Calculations with PET-OMat-S in UPET 0.3.1 are used to find the share of P replaced by As at which Ga3P2N (Cmc2_1) has a volume per atom of 17.522 Å³, within 0.070 Å³. The workflow accepts 0, 25, 50, 75 and 100 % as settings and no others.

The first run, at 50 %, gives 18.032 Å³.

The result lies above the target. To find the direction, a second run at 25 % is needed, and it gives 17.658 Å³.

The result moved toward the target but fell short, so the next run is at 0 %, further on. It gives 17.295 Å³.

Between 0 % and 25 % the result passes the target of 17.522 Å³, but both values stay outside the tolerance and no further setting is available. The best result is 17.658 Å³, at 25 %. A straight line through the two results reaches the target at about 16 %.